This search goes through 12 crystals of space group Pm-3m that contain nitrogen until one reaches an elastic constant C12 of 25.8 GPa within 6.0 GPa. Calculations use SevenNet-l3i5 in SevenNet, one candidate at a time. Earlier calculations give the following values of volume per atom for the candidates.

```
candidate  volume per atom (Å³)
Ta4CN3                   10.866
TiIn3N4                  12.093
Ti4C3N                   10.104
Y4PN3                    16.972
Nb4CN3                   11.111
YTi3N                    16.437
Hf3InN4                  12.058
LaHo3N4                  15.621
VNi3N                    10.359
Ti3NbN4                  10.008
Ca3AsN                   21.677
VCo3N                    10.204
```

For crystals of space group Pm-3m that contain nitrogen, earlier results link a larger volume per atom to a lower elastic constant C12 in most cases. This trend guides which candidate is tried next.

1. For YTi3N, the first candidate, the calculated elastic constant C12 is 78.9 GPa.
2. That is too high, so a crystal with a larger volume per atom comes next: Ca3AsN, with a volume per atom of 21.677 Å³. It gives 23.4 GPa.

It is the crystal that was looked for, found after two runs.